Here the target is a maximum zone-centre phonon frequency without LO shift of 248.31 cm⁻¹, within 20.00 cm⁻¹. There are 12 crystals of two elements to choose from. We work through them one at a time with rev-vdW-DF2 in CP2K 2026.2. Earlier calculations give the mean nearest-neighbour distance of each candidate. They are listed below.

| candidate | structure | mean nearest-neighbour distance (Å) |
|---|---|---|
| AlRu | CsCl type | 2.601 |
| BN | P-6m2 | 1.451 |
| HfOs | CsCl type | 2.800 |
| BaTe | rock salt | 3.518 |
| Ta2C | CdI2 type | 2.185 |
| HfRh3 | Cu3Au type | 2.779 |
| TaSe2 | P6_3/mmc | 2.611 |
| NbAl | Cmmm | 2.825 |
| Ge3C | R3m | 2.156 |
| CdF2 | fluorite | 2.361 |
| CuBr | zinc blende | 2.464 |
| TiW | P2_1/m | 2.712 |

We use a rule from earlier results for crystals of two elements. A larger mean nearest-neighbour distance usually comes with a lower maximum zone-centre phonon frequency without LO shift. This guides the choice.

1. Ta2C comes first. Its maximum zone-centre phonon frequency without LO shift is 651.99 cm⁻¹.
2. Too high. The next candidate should have a larger mean nearest-neighbour distance. We take HfRh3 (2.779 Å), which gives 205.46 cm⁻¹.
3. A straight line through the last two results puts the target at a mean nearest-neighbour distance of about 2.722 Å. Of the candidates left, TiW comes nearest, at 2.712 Å, and it gave 256.85 cm⁻¹.

That is the crystal we wanted. It took three runs.